Search among crystals that contain iridium for a given density

Target: a density of 10.8 g/cm³, within 0.2 g/cm³, among 11 crystals that contain iridium. Each candidate is calculated in turn with PBEsol in the unnamed plane-wave code. The mean atomic mass of each candidate is already known and is listed below.

```
candidate,structure,mean atomic mass (u)
IrB2,P6_3/mmc,71.28
Ti3In3Ir2,P-62m,109.06
LaIrGe,I4_1md,134.59
AlCoCuIr,I-4m2,85.42
Sr4IrSbO8,C2/m,56.60
AlGaIr2,P4/mmm,120.29
IrW,Pmma,188.03
Ga4CuIr,I422,89.11
AlNiCuIr,Pmmm,85.36
TiAlCuIr,F-43m,82.65
LaIr3Pb2,P6/mmm,188.33
```

Previous results for crystals that contain iridium indicate that a higher mean atomic mass mostly comes with a higher density. Candidates were chosen with this in mind. For Ga4CuIr, taken first, the density is 9.7 g/cm³. Too low. Next comes Ti3In3Ir2, whose mean atomic mass is higher (109.06 u). Result: 10.5 g/cm³. Linear estimate: a mean atomic mass of about 116.54 u. Nearest remaining candidate: AlGaIr2, at 120.29 u. Result: 14.7 g/cm³. Between 109.06 u and 120.29 u is where the mean atomic mass of the wanted crystal is expected to lie, according to the results obtained and the rule followed. No untried candidate is found there, so the search is ended without a match. Of the crystals computed, Ti3In3Ir2 came closest, at 10.5 g/cm³. In total, three runs were made.